Screening crystals that contain tantalum for a target formation energy

One candidate at a time, the formation energy is calculated with SevenNet-0 in SevenNet until one of 8 crystals that contain tantalum gives -0.89 eV/atom within 0.10 eV/atom.

Mean nearest-neighbour distance of each candidate, from earlier calculations:

```
candidate           mean nearest-neighbour distance (Å)
HfTaNbN3 (Amm2)                                   2.255
La3Y3Ta2O14 (Pm)                                  2.125
TiTaW2 (Cmm2)                                     2.705
TaCd3 (Cu3Au type)                                3.052
TaPt6Mo (P-6m2)                                   2.780
Hf2Ta3CrSb2 (Pm)                                  2.719
Y2TaNbO8 (P1)                                     2.045
TaNb5N6 (P-62m)                                   2.196
```

For crystals that contain tantalum, mean nearest-neighbour distance and formation energy have mostly risen together in earlier results: a larger mean nearest-neighbour distance, a higher formation energy. Candidates are picked accordingly.

First run on Hf2Ta3CrSb2: -0.05 eV/atom.

The result is too high. The next candidate is HfTaNbN3, with a smaller mean nearest-neighbour distance of 2.255 Å. It gives -1.17 eV/atom.

Being below the target, this result points to a crystal with a larger mean nearest-neighbour distance. TiTaW2, whose mean nearest-neighbour distance is 2.705 Å, gives -0.12 eV/atom.

Search ended without a match after three runs. From the results so far and the search rule, the wanted crystal should have a mean nearest-neighbour distance between 2.255 Å and 2.705 Å, but no untried candidate falls in that range. Closest result: HfTaNbN3, at -1.17 eV/atom.